Finding the biaxial strain in the (0001) plane that gives TiSiC2 (P3m1) a target band gap

Target: a band gap of 0.85 eV for TiSiC2 (P3m1), within 0.02 eV. The setting varied is biaxial strain in the (0001) plane, and each run is carried out with PBE in VASP. Calculations can be carried out only at -2.4, -1.2, 0, +1.2 and +2.4 %, so any answer is restricted to these settings.

A first calculation at 0 % returns 1.09 eV. The value is above the target. With only one point, the direction is not yet known, so the next run is at +2.4 %, giving 1.15 eV.

That step was in the wrong direction. A run at −1.2 % instead returns 1.01 eV. This moves towards the target without reaching it. Continuing in the same direction, −2.4 % gives 0.84 eV. With this value inside the tolerance, the workflow finishes.